### Finding the biaxial strain in the (0001) plane that gives Ru2B3 (P6_3/mmc) a wanted density

The aim is to find the biaxial strain in the (0001) plane at which Ru2B3 (P6_3/mmc) has a density of 8.43 g/cm³, to within 0.01 g/cm³. Runs are made with PBEsol in CP2K. Possible runs are restricted to the settings -1, -0.5, 0, +0.5 and +1 %.

We start at 0 % and obtain 8.36 g/cm³. Current value: too low. Because stretching a crystal usually lowers its density, the search moves toward -0.5 %. Result: 8.43 g/cm³. Since this lies within the tolerance, the setting is accepted and the search ends.